Which of 14 crystals of space group Cmmm has a volume per atom of 19.163 Å³, within 0.300 Å³? Calculations in GPAW with PBEsol answer this, one candidate after another.

For every candidate, the mean atomic mass is known beforehand. The following table gives it.

\begin{tabular}{lr}
\hline
candidate & mean atomic mass (u) \\
\hline
NbSi & 60.5 \\
FeIr2Sn3 & 132.7 \\
Ba2SrTi3O9 & 43.3 \\
Fe2CoIr & 90.7 \\
VW3Si8 & 68.9 \\
TiWO4 & 49.3 \\
HfNbO4 & 55.9 \\
NaMnH4 & 13.7 \\
BaCa2Ti3O9 & 33.7 \\
Hf2W & 180.3 \\
TaCd2 & 135.3 \\
Lu2Co3Ru3B4 & 72.8 \\
RhMoS2O2 & 49.2 \\
HfTi2VO8 & 37.8 \\
\hline
\end{tabular}

Among crystals of space group Cmmm, a higher mean atomic mass mostly goes with a larger volume per atom. Earlier results show this. We use it to choose the next candidate.

First, BaCa2Ti3O9 is calculated. Its volume per atom is 11.806 Å³.

The value is too low. We therefore choose a crystal with a higher mean atomic mass. That crystal is TaCd2, with 135.3 u. It gives 18.792 Å³.

Since the result is too low, the next candidate has a higher mean atomic mass. It is Hf2W, whose mean atomic mass is 180.3 u. The calculation gives 19.082 Å³.

This value is close enough to 19.163 Å³. The search is complete after three runs.